The task was to find the pressure at which the density of Ge4Se3S (Pmm2) reached 5.53 g/cm³, within 0.04 g/cm³. This was determined with rev-vdW-DF2 calculations in VASP. Runs were possible only at 0, 1.5, 3, 4.5 and 6 GPa.

A first calculation at 6 GPa returned 5.89 g/cm³. The last result was too high. The next setting, 3 GPa, was chosen on the side indicated by the fact that pressure raises the density. It gave 5.55 g/cm³. This satisfied the target value, 5.53 g/cm³, within the tolerance. The search was stopped after two runs.